Which of 11 crystals of space group Cmmm has a density of states near the Fermi level of 0.56 states/eV per atom, within 0.02 states/eV per atom? The density of states near the Fermi level is calculated for one candidate at a time, with AM05 in VASP. All geometries had been relaxed with r2SCAN prior to the calculations reported here. The candidates and their known values of the mean atomic mass are given below.

| candidate | mean atomic mass (u) |
|---|---|
| Nb4CN3 | 53 |
| NbMo | 94 |
| Ta2S5 | 75 |
| TaNb | 137 |
| TaCo2Mo | 99 |
| IrWO4 | 73 |
| NbW | 138 |
| IrRuO4 | 60 |
| Co2WMo | 99 |
| Cu3Ir | 96 |
| VIrO4 | 51 |

For crystals of space group Cmmm, earlier results suggest that the mean atomic mass and the density of states near the Fermi level tend to rise together. Candidates with a higher mean atomic mass are therefore expected to have a higher density of states near the Fermi level.

First in line is IrWO4, with a calculated value of 0.28 states/eV per atom.

The value falls short of the target, so the next choice is TaCo2Mo, whose mean atomic mass is higher at 99 u. Its result is 0.97 states/eV per atom.

A linear estimate based on the last two results points to a mean atomic mass of about 84 u, and Ta2S5, the nearest remaining candidate at 75 u, yields 0.56 states/eV per atom.

With this result, the search has found its crystal after three runs.